Which of 11 crystals that contain tellurium has a minimum direct gap of 4.736 eV, within 0.090 eV? The minimum direct gap is calculated with TASK in GPAW, one candidate at a time. Before these calculations, all structures had been relaxed with PBEsol.

The mean atomic mass of each candidate is already known:

| candidate | structure | mean atomic mass (u) |
|---|---|---|
| MgZn2Te3 | P3m1 | 90 |
| Ba3TeO2 | I4/mmm | 95 |
| InCuTe2 | I-42d | 108 |
| SrTe | rock salt | 108 |
| Be2Cd2TeSe3 | P3m1 | 76 |
| PbTe | rock salt | 167 |
| MgZnTe2 | R3m | 86 |
| Zn6Te5Se | P3m1 | 92 |
| ZnTe | zinc blende | 96 |
| Cd2TeSe | P3m1 | 108 |
| BeTe | zinc blende | 68 |

For crystals that contain tellurium, earlier results show that the minimum direct gap is mostly smaller when the mean atomic mass is higher, so the next candidate is chosen with that in mind.

Calculated first, Cd2TeSe gives a minimum direct gap of 1.520 eV. Too low, so the search moves to a lower mean atomic mass. BeTe, at 68 u, gives 4.713 eV. It is therefore the crystal that was sought, and no further candidates need checking.